### Hunting for a particular ionisation energy among films with (010) faces

Which of 10 films with (010) faces has an ionisation energy of 5.4 eV, to within 0.1 eV? To find out, the ionisation energy is calculated for one candidate at a time with PBE in VASP 6.6.1. The mean nearest-neighbour distance of every candidate is known from earlier calculations and is listed here.

| candidate | crystal structure | film | mean nearest-neighbour distance (Å) |
|---|---|---|---|
| Sb2Te2Se(010) | Pm | 10.5 Å | 2.8003 |
| Ga3AlN4(010) | Cm | 8.0 Å | 1.8888 |
| InCuSeS(010) | Cc | 12.2 Å | 2.3731 |
| MgZn2CdTe4(010) | Cm | 11.2 Å | 2.6892 |
| Sb4Te3Se3(010) | C2/m | 4.2 Å | 2.6660 |
| GeSnSb2Te5(010) | Cm | 6.2 Å | 2.8115 |
| Li2ZrO3(010) | C2/c | 13.6 Å | 2.0017 |
| MgBe3O4(010) | Cm | 5.7 Å | 1.6179 |
| Sc2GaN3(010) | Immm | 9.0 Å | 2.1711 |
| ZnCdHg2S4(010) | Cm | 10.3 Å | 2.4344 |

Looking at earlier results for films with (010) faces, a larger mean nearest-neighbour distance generally comes with a lower ionisation energy. This trend, limited to films with (010) faces, shapes the search. The search opens with MgBe3O4(010), and the result is 6.0 eV. Since the value is above the target, a crystal with a larger mean nearest-neighbour distance comes next. Li2ZrO3(010), whose mean nearest-neighbour distance is 2.0017 Å, yields 5.4 eV. This is the crystal being sought, so the search ends here.